# The strain along [001] under uniaxial stress at which Sr2MnCoO5 (P4/mmm) reaches a given density

Task: find the strain along [001] under uniaxial stress at which Sr2MnCoO5 (P4/mmm) has a density of 5.19 g/cm³, within 0.01 g/cm³. The runs use revPBE in SIESTA 5.4.2. Runs are possible only at -1.2, 0, +1.2 and +2.4 %.

We begin at -1.2 % and get 5.28 g/cm³.

The current value is too high. Physics tells us that stretching a crystal usually lowers its density. This points to +1.2 %, which gives 5.21 g/cm³.

A straight line through the last two runs reaches the target at about +1.9 %. The nearest available setting is +2.4 %. It gives 5.18 g/cm³.

That is close enough. The search took three runs.

All runs described above are listed here in order.

| strain (%) | density (g/cm³) |
|---|---|
| -1.2 | 5.28 |
| 1.2 | 5.21 |
| 2.4 | 5.18 |